Using PBEsol in SIESTA, we calculate the net spin moment per atom of 9 crystals with the Heusler structure, one at a time, until we find one at 0.991 μB within 0.040 μB. Before these calculations, all structures were relaxed with PBE. Earlier calculations give us a starting point: the density of states near the Fermi level of each candidate, shown in the table below.

```
candidate  DOS within 0.2 eV of the Fermi level (states/eV per atom)
MnInNi2                                                         0.70
MnCo2Ge                                                         0.34
CrCo2Si                                                         0.57
MnGaCo2                                                         0.61
VCo2Si                                                          0.99
MnCo2Si                                                         0.31
Ta2CoMo                                                         0.73
NbMn2Al                                                         0.77
GaNi2Ru                                                         1.49
```

For crystals with the Heusler structure, earlier results point to an opposite trend: a higher density of states near the Fermi level mostly means a smaller net spin moment per atom. That trend guides our choice.

We begin with NbMn2Al, which gives 0.499 μB. The result is below the target. We therefore move to a lower density of states near the Fermi level and try MnCo2Si (0.31 states/eV per atom), which gives 1.250 μB. From a straight line through the previous two results, the target should sit at a density of states near the Fermi level near 0.47 states/eV per atom. The best match left is CrCo2Si, whose density of states near the Fermi level is 0.57 states/eV per atom, and it gives 1.000 μB. That makes this crystal the one we wanted, and the search is done.